Search among crystals of three elements for a prescribed effective hole mass

The search concerns which of 12 crystals of three elements has an effective hole mass of 1.10 mₑ to within 0.08 mₑ. Candidates are evaluated one by one using r2SCAN+D3(BJ)-ATM in the unnamed plane-wave code.

Values of the band gap from earlier calculations are given below for all candidates.

```
candidate  structure  band gap (eV)
LuNbO4         P-4m2           1.75
ZrTi3O8         Cmmm           2.35
SrCa4O5         C2/m           4.08
Na3LiH4        Pm-3m           4.15
ZnSn3O4         Pmm2           0.67
Al6As5P         P31m           2.14
KClO3            R3m           5.47
In5As4P          I-4           0.33
GaInF6           R-3           5.55
TaNbO5            P1           3.16
YTaO4           C2/c           4.66
Al3AsP2         P3m1           1.69
```

For crystals of three elements, it is known from earlier results that the effective hole mass is mostly larger where the band gap is larger. This relation is applied when candidates are chosen.

1. SrCa4O5 is calculated first and gives 0.89 mₑ.
2. As the result is too low, Na3LiH4 is calculated next, its band gap of 4.15 eV being larger. It yields 1.06 mₑ.

The target of 1.10 mₑ is thus met by this crystal, and no further candidates were examined.